The aim was to find which of 14 crystals of space group R-3c has a transverse speed of sound of 3.9 km/s to within 0.1 km/s. Candidates were calculated one after another with UPET at the PET-OMAD-S level.

Values of the volume per atom are available from earlier calculations for all candidates and are collected in the following table.

```
candidate	volume per atom (Å³)
NaNO3	12.49
LuBS3	20.57
In2O3	12.78
Al2S3	17.09
InBO3	10.51
In2S3	21.98
LiNO3	9.46
CdCO3	11.43
Al2O3	8.57
LuBSe3	23.72
GaBO3	8.61
Ga2O3	9.72
Ga2Se3	21.31
Ti2O3	10.16
```

Among crystals of space group R-3c, a larger volume per atom has been found in earlier results to go mostly with a lower transverse speed of sound, and the selection was guided accordingly.

The search was started with GaBO3, giving 4.6 km/s. As the value was too high, CdCO3 was taken next because of its larger volume per atom of 11.43 Å³. A value of 2.7 km/s was obtained. According to a linear estimate, the target corresponded to a volume per atom of about 9.65 Å³. The next candidate was Ga2O3 (9.72 Å³), which gave 3.8 km/s. Since this result lies within the tolerance, the search was concluded with this crystal.